MoN (NiAs type): finding the strain along [1-100] under uniaxial stress for a given volume per atom

Which strain along [1-100] under uniaxial stress gives MoN (NiAs type) a volume per atom of 10.00 Å³, within 0.01 Å³? Runs with MACE-MPA-0 in MACE 0.3.16 settle this. The available settings are -1.5, 0, +1.5 and +3 %. Runs cannot be performed anywhere else.

The first run, at 0 %, gives 9.93 Å³. The value so far is too low. Since stretching a crystal usually gives it more volume, the next setting to try is +3 %, which gives 10.07 Å³.

Linearly, the target would lie at about +1.5 %. The closest setting available is +1.5 %. It gives 10.00 Å³. That is close enough to the target, so we stop here.